Which of the crystals that contain gadolinium has the wanted mean nearest-neighbour distance

Problem: find a crystal among 11 crystals that contain gadolinium with a mean nearest-neighbour distance of 2.9513 Å, within 0.0400 Å. Method: calculate the mean nearest-neighbour distance with SevenNet-0 in SevenNet, candidate by candidate.

The following table gives the known mean atomic mass for each candidate.

```
candidate	mean atomic mass (u)
GdGaO3 (R-3c)	54.99
GdVO4 (I4_1/amd)	45.36
GdY3Ti4O12 (Pm)	40.37
Gd3SnC (Pm-3m)	120.49
GdInO3 (C2/m)	64.01
Gd2AuAs4 (P-4m2)	115.88
GdPtBi (P4_2/mmc)	187.10
Gd3AlC (Pm-3m)	102.15
Ce2GdO3 (P-3m1)	80.91
LaGdP2O8 (I-4m2)	40.51
Gd2GaAu2Sb (P-6m2)	149.99
```

For crystals that contain gadolinium, earlier results show that mean atomic mass and mean nearest-neighbour distance mostly rise together: a higher mean atomic mass usually means a larger mean nearest-neighbour distance. The choice follows from this.

The search starts with Gd3SnC, which gives 2.6813 Å. This is too low, so the next candidate should have a higher mean atomic mass: Gd2GaAu2Sb, with 149.99 u. It gives 2.8550 Å. Too low. A higher mean atomic mass should help, so the next candidate is GdPtBi, with a mean atomic mass of 187.10 u. It gives 2.9701 Å. Its value matches the target of 2.9513 Å within the tolerance, and the search stops after three runs.